Among 11 crystals of space group Pmmn, a crystal with a formation energy of −1.977 eV/atom, within 0.100 eV/atom, was sought. Candidates were calculated one after another using MACE-MPA-0 in MACE 0.3.16.

The following values of mean nearest-neighbour distance, one per candidate, came from earlier calculations.

| candidate | mean nearest-neighbour distance (Å) |
|---|---|
| CoSi | 2.34 |
| PtIr | 2.71 |
| Nb2O5 | 1.89 |
| Hg2SeS | 2.80 |
| CaMgO2 | 2.19 |
| ZrHfN2 | 2.27 |
| SiGeSn2O8 | 1.88 |
| CaTi2O5 | 1.89 |
| Hf2SiC | 2.34 |
| LiSbSe2 | 2.76 |
| Sn2SeS | 2.94 |

For crystals of space group Pmmn, earlier results indicated that formation energy mostly rose with mean nearest-neighbour distance, with a larger mean nearest-neighbour distance giving a higher formation energy. Candidates were chosen accordingly.

For the first candidate, LiSbSe2, the calculated formation energy was −0.638 eV/atom.

To bring the value down toward the target, CoSi was taken next for its smaller mean nearest-neighbour distance of 2.34 Å. The result was −0.424 eV/atom.

With CoSi, the value went the wrong way despite the rule of thumb, so mean nearest-neighbour distance was not the only factor. The search was continued. Being too high, the value called for a crystal with a smaller mean nearest-neighbour distance. SiGeSn2O8, at 1.88 Å, was chosen and gave −1.970 eV/atom.

This crystal was accepted as the one sought, which ended the search.